Which of 10 crystals that contain lead has a density of states near the Fermi level of 0.536 states/eV per atom, within 0.020 states/eV per atom? The density of states near the Fermi level is calculated with r2SCAN in GPAW 26.7.0, one candidate at a time. These calculations start from structures relaxed beforehand with rev-vdW-DF2.

For all candidates, the mean atomic mass is known in advance. It is given below.

```
candidate   structure  mean atomic mass (u)
Si2Pb3C3         P3m1                    89
Ga2Pb2S5        P-3m1                    79
Cu2SnPbTe5       P3m1                   121
GePbC2           P3m1                    76
RePbSe2S2        P3m1                   103
SiPb4C3          P3m1                   112
Ge2SnPb2C        P3m1                   115
Si2SnPbC2        P3m1                    68
SnPbH8           Amm2                    33
GePbH8           Amm2                    29
```

Among crystals that contain lead, earlier results link a higher mean atomic mass to a higher density of states near the Fermi level in most cases. This guides the search.

For Si2Pb3C3, the first candidate, the density of states near the Fermi level is 0.179 states/eV per atom. This lies below the target. We therefore try Cu2SnPbTe5, whose mean atomic mass is higher, at 121 u. Its result is 0.544 states/eV per atom. This crystal meets the target of 0.536 states/eV per atom. No more candidates need testing.